# Films that contain lanthanum with a given ionisation energy

The search seeks, among 11 films that contain lanthanum, one with an ionisation energy of 6.234 eV to within 0.090 eV, calculating each candidate in turn with PBEsol in Quantum ESPRESSO 7.5.

Earlier calculations give the following band gaps for the candidates.

| candidate | crystal structure | film | band gap (eV) |
|---|---|---|---|
| KLaC2O6(010) | C2/m | 10.1 Å | 3.5 |
| LaNbO4(010) | C2/c | 5.7 Å | 4.2 |
| RbLaS2(11-20) | R-3m | 8.5 Å | 2.5 |
| LaSO(110) | Cmce | 5.4 Å | 2.1 |
| NaLaCd4P4(100) | P2/m | 7.0 Å | 1.0 |
| NaLaTe2(10-10) | R-3m | 4.0 Å | 0.6 |
| La2BiN(100) | P4/nmm | 9.5 Å | 0.5 |
| LaInO3(100) | Pnma | 11.9 Å | 2.3 |
| La3YO6(010) | Cm | 3.9 Å | 2.9 |
| La2S2O(010) | Pnma | 6.1 Å | 2.0 |
| LaYS3(11-20) | P3m1 | 4.5 Å | 2.1 |

The choice is guided by earlier results for films that contain lanthanum, in which the ionisation energy is mostly higher where the band gap is larger.

The first candidate, La2BiN(100), gives an ionisation energy of 2.960 eV.

Since the value is too low, LaNbO4(010) follows, with its larger band gap of 4.2 eV. The result is 6.840 eV.

The last two results, joined by a straight line, point to a band gap near 3.6 eV. Among those left, KLaC2O6(010) at 3.5 eV is closest, and it gives 6.246 eV.

This crystal is therefore the one sought, and the search ends.